**Searching crystals that contain iron for a set transverse speed of sound**

Among 12 crystals that contain iron, the aim was a transverse speed of sound of 2.813 km/s to within 0.080 km/s. Each candidate was calculated in turn with PET-OMat-S in UPET.

The mean atomic mass was already known for each candidate and is listed below.

```
candidate,structure,mean atomic mass (u)
FeCu5Sn6,R-3,90.49
MnFeB,P4/nbm,40.53
NdFeAgSi3,P-6m2,65.37
MnFe2CoNi8,Pmm2,57.93
LuFe4P12,Im-3,45.30
TaFe,CsCl type,118.40
HfFePdSi2,I-4m2,79.39
FeRuSb4,P2_12_12,107.33
MnFeCo2,P4/mmm,57.16
AlFeAs2O6,R3m,32.87
FeCo2Te4,C2/m,97.73
VFeAs2,P-3m1,64.16
```

The choice was guided by earlier results for crystals that contain iron: a higher mean atomic mass mostly went with a lower transverse speed of sound.

For the first candidate, TaFe, the transverse speed of sound came out as 2.089 km/s.

This was too low, so the next candidate had a lower mean atomic mass: FeCu5Sn6, at 90.49 u. It gave 1.927 km/s.

FeCu5Sn6 did not follow the rule of thumb, and its result moved away from the target. The mean atomic mass was clearly not all that mattered, and we kept going. Since the result was too low, we chose MnFeCo2, with a lower mean atomic mass of 57.16 u. It gave 3.335 km/s.

A linear estimate from the last two results gave a mean atomic mass of about 69.52 u. The closest remaining candidate was NdFeAgSi3 (65.37 u), which gave 2.174 km/s.

The linear estimate pointed to a mean atomic mass of about 60.85 u. Among the remaining candidates, MnFe2CoNi8 was nearest with 57.93 u, and it gave 3.254 km/s.

A straight line through the last two results put the target at a mean atomic mass of about 60.97 u. Of those left, VFeAs2 came nearest, at 64.16 u, and gave 2.784 km/s.

That matched the target of 2.813 km/s, so the search stopped after six runs.